We look for the pressure that brings the lattice parameter a of Li2TaNbO6 (R3) to 5.16 Å (tolerance 0.01 Å), using PBEsol in Quantum ESPRESSO 7.5. Runs are possible only at 0, 3, 6, 9 and 12 GPa.

The first try uses 0 GPa and yields 5.20 Å.

The current result is too high. It is known that pressure usually shortens the lattice parameters. This points to 3 GPa, which gives 5.16 Å.

This lies within the tolerance, so the search ends after two runs.